**Selecting among crystals of the Cu3Au type by elastic constant C12**

Which of 8 crystals of the Cu3Au type has an elastic constant C12 of 179.1 GPa, within 6.0 GPa? The elastic constant C12 is calculated with AM05 in SIESTA 5.4.2, one candidate at a time. Earlier calculations give the formation energy for every candidate, as listed below.

| candidate | formation energy (eV/atom) |
|---|---|
| NaPb3 | -0.127 |
| NaSn3 | -0.123 |
| Cu3Ag | 0.095 |
| NaCd3 | -0.015 |
| Ni3Au | 0.144 |
| NaIn3 | -0.092 |
| Co3Au | 0.233 |
| AuPt3 | 0.069 |

Earlier results for crystals of the Cu3Au type show that those with a higher formation energy mostly have a higher elastic constant C12. This trend guided the choice of candidates.

A first calculation for NaPb3 yields 27.7 GPa. Too low, so the search moves to a higher formation energy. Ni3Au, with 0.144 eV/atom, gives 180.6 GPa. This is the crystal sought. The search took two runs.